Search across 14 crystals of three elements. Target Debye temperature: 473 K ± 20 K. Each candidate is run with PET-OMat-S in UPET. For each candidate, volume per atom is already known from earlier calculations:

| candidate | structure | volume per atom (Å³) |
|---|---|---|
| ScAlO3 | R3c | 10.04 |
| SrMnPb2 | I4/mmm | 30.91 |
| TaMoO4 | Cmmm | 12.43 |
| Ti5Al4Cu | P4/mmm | 15.84 |
| Sc2GaN3 | P-3m1 | 10.96 |
| CoNiCu2 | P4mm | 11.30 |
| W2SiGe | Pmmm | 15.26 |
| BaCuSn3 | I4mm | 27.58 |
| Hf2TaC3 | P-3m1 | 12.04 |
| TiRu2W | P4/mmm | 14.78 |
| Ba2SrSi6 | P-3m1 | 25.02 |
| GaB3P4 | P-43m | 13.85 |
| Hf3MoN4 | Cmmm | 11.30 |
| Ta3WN4 | P-6m2 | 10.82 |

Earlier results on crystals of three elements show a trend: where volume per atom is larger, Debye temperature is mostly lower. Candidates are chosen with this in mind. Starting point GaB3P4, result 734 K. The result is above target, so Ba2SrSi6, with a larger volume per atom of 25.02 Å³, is next. It gives 340 K. The result is below target, so Ti5Al4Cu, with a smaller volume per atom of 15.84 Å³, is next. It gives 473 K. That matches the target of 473 K, so this crystal is the answer. Search closed after three runs.